Our task is to find the biaxial strain in the (0001) plane for which the density of ZnCdO2 (P3m1) comes to 6.11 g/cm³, allowing a deviation of 0.01 g/cm³. The calculations are done with PBEsol in VASP. The calculations can only be run at the following settings: -2.4, -1.2, 0, +1.2 and +2.4 %.

To start, we try -2.4 %, which gives 6.41 g/cm³. The result so far is too high. Since stretching a crystal usually lowers its density, the next setting should lie on the side that corrects this, so we ran 0 %, which gave 6.25 g/cm³. The last two runs define a straight line, and it meets the target at about +2.1 %. Since +2.4 % is the nearest setting we can use, we run there and find 6.11 g/cm³. That is close enough to the target of 6.11 g/cm³, and no further runs were needed. In total the search took three runs.